**Adjusting the share of Ba replaced by Sr to set the entropy at 298 K of BaS (rock salt)**

We sought the share of Ba replaced by Sr at which BaS (rock salt) had an entropy at 298 K of 36.35 J/(K·mol of atoms), within 0.30 J/(K·mol of atoms), and answered the question with PET-OMAD-S in UPET. No settings other than 0, 25, 75 and 100 % could be used for the runs.

The value obtained in the first run, at 25 %, was 39.33 J/(K·mol of atoms). The value was too high. Since one run alone did not indicate the direction, a second one followed at 100 %, giving 34.45 J/(K·mol of atoms). A straight line through the last two runs reached the target at about 71 %. The nearest available setting was 75 %, which gave 36.44 J/(K·mol of atoms). This result met the target of 36.35 J/(K·mol of atoms) within the tolerance, which ended the search after three runs.

The runs described above are listed in the table below in the order in which they were carried out.

| share replaced (%) | entropy at 298 K (J/(K·mol of atoms)) |
|---|---|
| 25 | 39.33 |
| 100 | 34.45 |
| 75 | 36.44 |